For Al4GaIn2P7 (Imm2), the biaxial strain in the (001) plane is sought at which the mean nearest-neighbour distance equals 2.399 Å within a tolerance of 0.001 Å. The calculations are done with PBE in VASP 6.6.1. Runs are possible at -1, -0.5, 0, +0.5 and +1 %, and at no intermediate or other setting.

Starting at -0.5 %, the calculation gives 2.403 Å. It is known that stretching a crystal usually moves its atoms apart. As the value so far is too high, the next setting lies on the side this indicates, and the run at -1 % gives 2.399 Å. The result agrees with the target of 2.399 Å within the tolerance, so the search is complete after two runs.